Sifting through crystals that contain cerium for a given maximum zone-centre phonon frequency without LO shift

Among 12 crystals that contain cerium, the aim is one with a maximum zone-centre phonon frequency without LO shift of 446 cm⁻¹, give or take 30 cm⁻¹. The maximum zone-centre phonon frequency without LO shift is calculated with PET-OMat-S in UPET 0.3.1 for one candidate after another.

For every candidate, the volume per atom is known from previous calculations:

```
candidate    structure  volume per atom (Å³)
CeRu2Si2        I4/mmm                17.141
LaCeFe2Ge2        P4mm                20.149
Ce4Cu2AuPd        Pmmm                21.419
CeY               R-3m                30.943
LiCe2ZnIn2       P-6m2                23.657
Ce2Al2SiGe        Imm2                21.814
Ba2CeCrS6       P4/mmm                26.178
Ce2Pt3Ru3B4     P6/mmm                13.888
CeBC              I4mm                15.865
CeAg2As2         P-3m1                22.264
CeAl3NiPd     P6_3/mmc                17.267
LaCeH6            R-3m                10.502
```

Guided by earlier results for crystals that contain cerium, the search relies on the finding that those with a larger volume per atom mostly show a lower maximum zone-centre phonon frequency without LO shift.

To begin, LaCeH6 is calculated. Its maximum zone-centre phonon frequency without LO shift is 1025 cm⁻¹.

Since the value is above the target, LaCeFe2Ge2 follows, its volume per atom of 20.149 Å³ being larger. It returns 260 cm⁻¹.

A straight line through the last two results puts the target at a volume per atom of about 17.803 Å³. Of the candidates left, CeAl3NiPd comes nearest (17.267 Å³), and it gives 442 cm⁻¹.

This is the crystal the search was looking for, found after three runs.